# Search among crystals of space group P-62m that contain boron for a given shear modulus

Target shear modulus: 66.0 GPa, within 3.0 GPa. Candidates: 9 crystals of space group P-62m that contain boron. Calculated one by one, PET-OMat-S, UPET. Earlier calculations give the formation energy of each candidate. They are listed below.

| candidate | formation energy (eV/atom) |
|---|---|
| NbMnB | -0.5705 |
| Ti6Sn2B | -0.4171 |
| Zr6Sn2B | -0.4738 |
| NbRuB | -0.4997 |
| Li6Si2B | 0.0441 |
| Zr6SiSnB | -0.5310 |
| NbCoB | -0.5215 |
| Hf6Sn2B | -0.3652 |
| TiCrB | -0.4468 |

Earlier results on crystals of space group P-62m that contain boron: as the formation energy rises, the shear modulus mostly falls. A higher formation energy usually means a lower shear modulus. This guides which candidate to try.

NbRuB first. Result: 114.7 GPa.

Too high. Next comes Hf6Sn2B, whose formation energy is higher at -0.3652 eV/atom. Its result is 61.9 GPa.

Linear estimate: formation energy near -0.3756 eV/atom. Nearest remaining candidate is Ti6Sn2B, at -0.4171 eV/atom. Got 67.1 GPa.

This is the one. We stop here.